To find a crystal with a formation energy of -0.43 eV/atom, within 0.04 eV/atom, among 11 crystals that contain niobium, the candidates are calculated successively with PET-OMat-S in UPET 0.3.1. The mean nearest-neighbour distance of each candidate is known from earlier calculations and is listed below.

```json
[
  {"candidate": "NbWMo2 (Imm2)", "mean nearest-neighbour distance (Å)": 2.76},
  {"candidate": "Ta3Nb2C5 (R-3m)", "mean nearest-neighbour distance (Å)": 2.24},
  {"candidate": "TiNbSiGe (Pmmm)", "mean nearest-neighbour distance (Å)": 2.61},
  {"candidate": "Ta3NbGe4Bi2Sb2 (I4mm)", "mean nearest-neighbour distance (Å)": 2.80},
  {"candidate": "Ti4NbN5 (R-3m)", "mean nearest-neighbour distance (Å)": 2.13},
  {"candidate": "Li2TaNbSe6 (P4/m)", "mean nearest-neighbour distance (Å)": 2.63},
  {"candidate": "HfTaNbC3 (P-3m1)", "mean nearest-neighbour distance (Å)": 2.26},
  {"candidate": "Hf2TaNbGe4 (Pmmm)", "mean nearest-neighbour distance (Å)": 2.68},
  {"candidate": "Ta3Nb3C4N2 (C2)", "mean nearest-neighbour distance (Å)": 2.13},
  {"candidate": "TiNbSi2Ge2 (C2)", "mean nearest-neighbour distance (Å)": 2.60},
  {"candidate": "TaNbN2 (Cmc2_1)", "mean nearest-neighbour distance (Å)": 2.24}
]
```

Among crystals that contain niobium, a larger mean nearest-neighbour distance has in earlier results mostly gone together with a higher formation energy. The search draws on this tendency.

For Ta3Nb2C5, the first candidate, the calculation yields -0.59 eV/atom. Being too low, this value points to a crystal with a larger mean nearest-neighbour distance. HfTaNbC3, with 2.26 Å, is calculated next and gives -0.75 eV/atom. Contrary to the rule of thumb, the calculation for HfTaNbC3 moves the result away from the target, so factors other than the mean nearest-neighbour distance must play a part. The search continues. Since the value falls short of the target, the next candidate should have a larger mean nearest-neighbour distance. The choice falls on TiNbSi2Ge2 (2.60 Å), which gives -0.45 eV/atom. The calculation for TiNbSi2Ge2 gives -0.45 eV/atom, which meets the target after three runs.